On the pressure required for a prescribed band gap of Al5InN6 (P3m1)

Calculations with PBEsol+D3(BJ) in SIESTA 5.4.2 are used to find the pressure at which the band gap of Al5InN6 (P3m1) is 1.65 eV, within 0.01 eV. All values refer to crystal structures that had been relaxed with PBEsol in an earlier step. The available runs are restricted to 0, 5, 10, 15 and 20 GPa, and no intermediate settings can be computed.

At 10 GPa, the first calculation yields 1.69 eV. The first result lies above the target, but the direction in which to proceed cannot be inferred from one run. At 20 GPa, the value is 1.77 eV. From a linear estimate based on the last two runs, the target lies at about 5.0 GPa. The next run is therefore made at 5 GPa, the nearest available setting, and gives 1.65 eV. The result is within the tolerance, so the search is complete after three runs.